This search fixes the biaxial strain in the (0001) plane for which In2AsP (R3m) reaches a maximum zone-centre phonon frequency without LO shift of 287.1 cm⁻¹, give or take 0.6 cm⁻¹. Calculations: PBE, GPAW 26.7.0. The only settings we can calculate are -1.5, 0, +1.5 and +3 %.

We start at 0 % and get 291.4 cm⁻¹.

That is too high, and one run does not show which way to go. A second run at -1.5 % gives 295.9 cm⁻¹.

From the last two runs a straight line gives roughly +1.4 %. We take +1.5 % as the nearest setting. Result: 287.3 cm⁻¹.

The value is close enough to 287.1 cm⁻¹, so the search closes after three runs.

Here are the runs from this entry, in the order they ran.

```
strain (%)	max. phonon at Γ, no LO shift (cm⁻¹)
0	291.4
-1.5	295.9
1.5	287.3
```